Setting the volume per atom of Ni4Si3Ge (R3): a search over biaxial strain in the (0001) plane

Search over biaxial strain in the (0001) plane for Ni4Si3Ge (R3). Goal: volume per atom 11.702 Å³ ± 0.020 Å³. Each run uses PET-OMat-S in UPET 0.3.1. The available settings are limited to -2.4, -1.2, 0, +1.2 and +2.4 %.

First run, at 0 %: 11.873 Å³. Current result: too high. Because stretching a crystal usually gives it more volume, the search moves to -1.2 %. Result: 11.787 Å³.

The last two runs, joined by a straight line, put the target near -2.4 %. The run at -2.4 %, the closest setting available, gives 11.713 Å³. The target is 11.702 Å³, and this result is within tolerance. The search ends after three runs.